The strain along [100] under uniaxial stress required for a chosen transverse strain in CuAg5Sn2 (Pmm2)

We wish to determine the strain along [100] under uniaxial stress for which CuAg5Sn2 (Pmm2) has a transverse strain of -1.34 %, allowing a tolerance of 0.10 %. Each trial is a calculation with SevenNet-l3i5, carried out in SevenNet 0.13.0. The admissible settings for a run are -3, -1.5, +1.5 and +3 %. No other values can be treated.

At +1.5 %, the initial run gives -0.69 %. We know from physics that a crystal that is stretched in one direction usually shrinks across it. With the present value too high, the appropriate next setting is +3 %, and the calculation there gives -1.35 %. The result is within the tolerance, so the target of -1.34 % is met and no further runs are needed. By interpolation between the runs, a value of precisely -1.34 % would be expected at about +2.98 %.